The aim is to find the biaxial strain in the (111) plane that brings the volume per atom of SiC (zinc blende) to 10.561 Å³, to within 0.040 Å³. Each run is a calculation with Tersoff in LAMMPS 22 Jul 2025. Calculations are available only at -2, -1, 0, +1 and +2 %.

The first run, at 0 %, gives 10.355 Å³.

So far the value is too low. It is known that stretching a crystal usually gives it more volume, and this points to +2 % as the next setting. The calculation there gives 10.727 Å³.

By a linear estimate from the last two runs, the target lies at about +1.1 %. The closest setting that can be used is +1 %, and it gives 10.540 Å³.

Since the value is now within the tolerance, no further runs are needed. The search took three runs in all.